# Screening crystals of space group R3m for a wanted shear modulus

For a set of 12 crystals of space group R3m, the task is to find one with a shear modulus of 19.2 GPa, within 1.0 GPa. Candidates are calculated one by one with MACE-MPA-0+D3(BJ) in MACE.

Values of volume per atom from earlier calculations are collected for all candidates in the following table.

| candidate | volume per atom (Å³) |
|---|---|
| ScSb3Te5S | 29.16 |
| MnBi2Te2Se2 | 28.15 |
| ZnSnO3 | 12.08 |
| ScInN2 | 15.05 |
| Zn4TeSe3 | 24.17 |
| CuSiPS | 17.28 |
| InSbTe2Se | 29.03 |
| Zn3Be2Se2S3 | 18.57 |
| BiSb3Te3Se3 | 29.35 |
| AgBiAsI | 27.77 |
| In2Tl2CdAs4Se | 29.45 |
| Y2ScInN4 | 13.20 |

The next candidate was chosen using a trend from earlier results for crystals of space group R3m: a larger volume per atom mostly goes with a lower shear modulus.

1. The first calculation, for BiSb3Te3Se3, gives 17.2 GPa.
2. Since the value is too low, the next candidate is ScSb3Te5S, with a smaller volume per atom of 29.16 Å³. Its result is 19.7 GPa.

The result matches the target of 19.2 GPa within the tolerance, so this crystal is the one sought.